# Looking through sheets that contain tellurium for a target electron affinity

We look for a crystal among 10 sheets that contain tellurium whose electron affinity is 4.976 eV, within 0.030 eV. The electron affinity is calculated with rVV10, using the unnamed code, for one candidate after the other.

We start from the band gap of each candidate, which earlier calculations have already provided:

| candidate | form | band gap (eV) |
|---|---|---|
| WMoTe3S | 2 layers | 1.0 |
| Bi2Te3 | single layer | 0.8 |
| In2Bi2Sb2Te9 | single layer | 0.4 |
| GeSbTe3 | 2 layers | 0.3 |
| BiSbTeSe2 | turned 180°, Se over Se | 0.6 |
| InGeTe3 | single layer | 0.7 |
| WMoTe2S2 | 2 layers | 0.8 |
| Sc4Te5Se | 2 layers | 0.4 |
| As2Te2S | parallel, Te over S | 0.7 |
| SiTe2 | 2 layers | 0.8 |

We can narrow the search with a trend seen in earlier results for sheets that contain tellurium: those with a larger band gap mostly have a smaller electron affinity. We begin with InGeTe3. Its electron affinity comes out as 4.663 eV. The value falls short of the target, so we go to a smaller band gap. For In2Bi2Sb2Te9 (band gap 0.4 eV), the result is 4.948 eV. The search ends here, as this crystal matches what we were looking for.